Among 11 crystals that contain nickel, which has a volume per atom of 13.092 Å³? We accept a deviation of 0.100 Å³. The volume per atom comes from SevenNet-0 calculations in SevenNet 0.13.0, one candidate at a time. The table gives the known mean atomic mass of each candidate.

| candidate | mean atomic mass (u) |
|---|---|
| CoNi3Si8 (R-3m) | 38 |
| FeNi (Imma) | 57 |
| MnFe3CoNiPt2 (Pmm2) | 91 |
| Ni7PtSi4 (Pmm2) | 60 |
| Fe2Co2Ni (C2/m) | 58 |
| NiPtSi2 (Pmc2_1) | 77 |
| CoNiSi2 (P2_1) | 43 |
| Fe2Co3Ni3 (P-4m2) | 58 |
| NiAu2Pd3Sn2 (Pmm2) | 126 |
| Al3CoNiPt (P4mm) | 66 |
| NiCu2Ag (P4/mmm) | 73 |

In crystals that contain nickel, a higher mean atomic mass tends to come with a larger volume per atom. Earlier results show this, and it steers the next pick.

NiPtSi2 is tried first. Its volume per atom is 13.720 Å³.

That is too high. So we take a crystal with a lower mean atomic mass: Al3CoNiPt, at 66 u. It gives 12.848 Å³.

With a straight line through the last two results, we expect the target near a mean atomic mass of 69 u. We take NiCu2Ag (73 u) and get 13.117 Å³.

That matches the target of 13.092 Å³. The search ends here.